### Finding the pressure that gives MgAu (CsCl type) a chosen volume per atom

Using PBEsol in GPAW, we look for the pressure that brings the volume per atom of MgAu (CsCl type) to 15.32 Å³, within 0.10 Å³. Keep in mind that the settings are fixed in advance. Only 0, 5, 10 and 15 GPa can be used.

The search begins with a run at 0 GPa, which gives 17.33 Å³. We know that pressure lowers the volume per atom. With the current value too high, this points to 5 GPa as the next setting, which gives 16.52 Å³.

That step was in the right direction, but short of the target. A run further on, at 10 GPa, gives 15.88 Å³. The last two runs define a straight line, which crosses the target at about 14.4 GPa. At 15 GPa, the nearest available setting, the result is 15.36 Å³. With this result close enough to 15.32 Å³, the search ends after four runs.